This search finds the thickness of a film with (11-20) faces that gives MgSnN2 (P3m1) a mean nearest-neighbour distance of 2.0195 Å, within 0.0020 Å. Each run is a PBE calculation in VASP. No setting other than 3.5, 5.2, 6.9 and 8.6 Å can be run.

Run one, at 8.6 Å: 2.0335 Å. Starting from an end of the range gave a value that was too high. All remaining settings lie on one side, and 5.2 Å is next. The result is 2.0205 Å. The value falls within the tolerance, and no further runs are needed.